Task: find the pressure at which ZrTiGe2O6 (P4/mmm) has a change in volume per atom of −3.15 % (tolerance 0.10 %). Method: SevenNet-0, in SevenNet 0.13.0. Runs can be made only at 2, 4, 6 and 8 GPa.

At 2 GPa, the first run gives −1.14 %. Since the first run already sat at an end of the range and came out too high, every remaining candidate lies on one side of it. Next: 4 GPa. Result: −2.20 %.

By a straight line through the last two points, the target lies at about 5.8 GPa. Next run at 6 GPa, the nearest possible setting, gives −3.17 %. The target is −3.15 %, and this result is within the tolerance. Total: three runs.